**Tuning the volume per atom of MnCr3Si4 (R3) by biaxial strain in the (0001) plane**

This memo reports a search for the biaxial strain in the (0001) plane at which MnCr3Si4 (R3) has a volume per atom of 11.610 Å³, to within 0.020 Å³. All runs use LDA in GPAW. Runs are available only at -1.6, -0.8, 0, +0.8 and +1.6 %.

At 0 %, the starting point, the result is 11.376 Å³. So far the value is too low, and stretching a crystal usually gives it more volume. On that basis +1.6 % is next. Outcome: 11.614 Å³. That is within tolerance of the target, so the search stops here.